# Exercise: screening crystals that contain caesium for a chosen formation energy

Using MS2 in VASP 6.6.1, I calculate the formation energy of 10 crystals that contain caesium one by one until one comes to −1.98 eV/atom, within 0.09 eV/atom.

I list the known mean atomic mass for each candidate here.

| candidate | structure | mean atomic mass (u) |
|---|---|---|
| Cs3KAu4 | Im-3m | 153.21 |
| Cs2PbSe3 | C2/m | 118.32 |
| CsLaS2 | R-3m | 83.98 |
| CsCdF3 | cubic perovskite | 60.46 |
| Cs2PtSi2 | P-3m1 | 103.41 |
| CsCdI3 | cubic perovskite | 125.20 |
| CsSnI2Br | P4/mmm | 117.06 |
| Cs2PtC2 | P-3m1 | 96.98 |
| Cs2Y2S3O | Pm | 69.48 |
| CsYS2 | R-3m | 71.48 |

Earlier results for crystals that contain caesium show that those with a higher mean atomic mass mostly have a higher formation energy. I use this to choose the next candidate.

My first calculation is for Cs2PtSi2, which gives 0.11 eV/atom. The result is above the target. I therefore choose CsCdF3, with a lower mean atomic mass of 60.46 u, and get −2.45 eV/atom. I draw a straight line through the last two points and read off a mean atomic mass of about 68.35 u. Among those left, Cs2Y2S3O (69.48 u) is nearest, and I get −2.16 eV/atom. By a straight line through the two latest results, the target should lie at a mean atomic mass near 75.08 u. The remaining crystal closest to this is CsYS2 (71.48 u). Its result is −2.02 eV/atom. It matches the target of −1.98 eV/atom within the tolerance, so this is the crystal I was looking for.